Which isotropic strain gives MgS (rock salt) a band gap of 2.63 eV, to within 0.01 eV? This is determined by calculations with PBE in the unnamed plane-wave code. Runs are possible at -3, -2.5, -2, -1.5, -1, -0.5, 0, +0.5, +1, +1.5, +2, +2.5 and +3 % only.

The search begins at 0 %, which gives 2.76 eV. Since one run cannot show the direction, and the value is above the target, the next run is at -2.5 %. It yields 2.92 eV. A straight line through the last two runs reaches the target at about +2.03 %. The nearest available setting is +2 %, which gives 2.63 eV. That meets the target of 2.63 eV. Search complete.